I looked for the biaxial strain in the (0001) plane at which the density of NiO (R-3m) hits 6.93 g/cm³ (tolerance 0.01 g/cm³), using rigid-ion Morse in LAMMPS. Runs are only available at -3, -2, -1 and 0 %.

I started at 0 % and got 6.75 g/cm³. Since stretching a crystal usually lowers its density and the value so far is too low, −2 % is the next setting to try. It gives 6.93 g/cm³. That meets the target of 6.93 g/cm³ within the tolerance, so no further runs are needed.